# The ionisation energy of films with (110) faces and selection of a candidate with the target value

Among 12 films with (110) faces, the one with an ionisation energy of 5.7 eV, within 0.1 eV, was sought. The ionisation energy was calculated for one candidate at a time at the LDA level with CP2K. Earlier calculations provide the mean nearest-neighbour distance for every candidate. These values are given below.

| candidate | crystal structure | film | mean nearest-neighbour distance (Å) |
|---|---|---|---|
| TiO2(110) | rutile | 16.2 Å | 1.8750 |
| InAs(110) | zinc blende | 8.6 Å | 2.6026 |
| GaN(110) | zinc blende | 8.0 Å | 1.8929 |
| ZnTe(110) | zinc blende | 12.8 Å | 2.5784 |
| AlN(110) | zinc blende | 6.2 Å | 1.8036 |
| PbS(110) | rock salt | 8.3 Å | 2.6832 |
| PbSnS2(110) | P4/mmm | 5.9 Å | 2.5589 |
| CdSe(110) | zinc blende | 10.8 Å | 2.5827 |
| InBi(110) | zinc blende | 11.8 Å | 2.8641 |
| YPO4(110) | I4_1/amd | 9.7 Å | 1.6581 |
| ZrNiSn(110) | half-Heusler | 4.3 Å | 2.4279 |
| BP(110) | zinc blende | 16.0 Å | 1.9241 |

Among films with (110) faces, a larger mean nearest-neighbour distance has been found in earlier results to go mostly with a lower ionisation energy, and the selection was guided accordingly. The first candidate was InBi(110), for which an ionisation energy of 4.3 eV was obtained. As the value was too low, ZrNiSn(110) was taken next because of its smaller mean nearest-neighbour distance of 2.4279 Å. A value of 4.4 eV was obtained. Since the value fell short of the target, BP(110), with a smaller mean nearest-neighbour distance of 1.9241 Å, was calculated next, yielding 5.6 eV. This crystal matches the target of 5.7 eV within the tolerance and was accordingly taken as the result of the search.